Question: what biaxial strain in the (001) plane gives SnO2 (rutile) a volume per atom of 12.86 Å³, within 0.02 Å³? The runs below use AM05 as implemented in SIESTA 5.4.2. Runs are available at -0.75, 0, +0.75 and +1.5 % and at no other settings.

My first run is at 0 %. It gives 12.61 Å³. My current result is too low, and stretching a crystal usually gives it more volume. I therefore chose +0.75 % and obtained 12.74 Å³.

A linear estimate from the two latest runs gives about +1.44 %. The closest setting I can use is +1.5 %. It gives 12.86 Å³. This meets the target within the tolerance, which ends the search after three runs.